At which share of Te replaced by Se does the formation energy of Li3TlTe3 (Pm-3m) come to −0.50 eV/atom, within 0.01 eV/atom? We answer this with PBE calculations in GPAW. Only the settings 0, 33.3, 66.7 and 100 % are available for runs.

The first run, at 33.3 %, gives −0.55 eV/atom. The value is too low. With one run the direction is unknown, so we try 100 %, which gives −0.70 eV/atom. A straight line through the last two runs reaches the target at about 11 %. The nearest available setting, 0 %, gives −0.50 eV/atom. The result meets the target of −0.50 eV/atom within tolerance, and the search is complete.